### Identification of a crystal with a specified Debye temperature among crystals of four elements

Calculations with PET-OMat-S in UPET were run one candidate at a time to find which of 11 crystals of four elements gives a Debye temperature of 435.96 K within 9.00 K. Earlier calculations had given the following values of mean nearest-neighbour distance for the candidates.

```
candidate            mean nearest-neighbour distance (Å)
Cs2NaBiF6 (Fm-3m)                                   2.50
Al2Ga4Sb3P3 (Pm)                                    2.46
CoAgPdPt (Pmmm)                                     2.73
TiNb3Al2Ru6 (P-3m1)                                 2.68
CaCoNiSi2 (I-4m2)                                   2.45
ZrHfTi2N2 (Cmmm)                                    2.15
FeCoNi9Pt (P3m1)                                    2.48
NiCuTeSe (R3m)                                      2.55
V2NiRuSi2 (R3m)                                     2.40
GaIn2B2P5 (R3m)                                     2.18
LaSc2FeO6 (R3)                                      2.10
```

The candidates were ordered using a trend found in earlier results for crystals of four elements: those with a larger mean nearest-neighbour distance mostly had a lower Debye temperature.

The first candidate was CoAgPdPt, with a Debye temperature of 278.91 K. To bring the value up, a smaller mean nearest-neighbour distance was needed. V2NiRuSi2, at 2.40 Å, was calculated and returned 435.58 K. This crystal fulfilled the target, 435.96 K, and the search ended after two runs.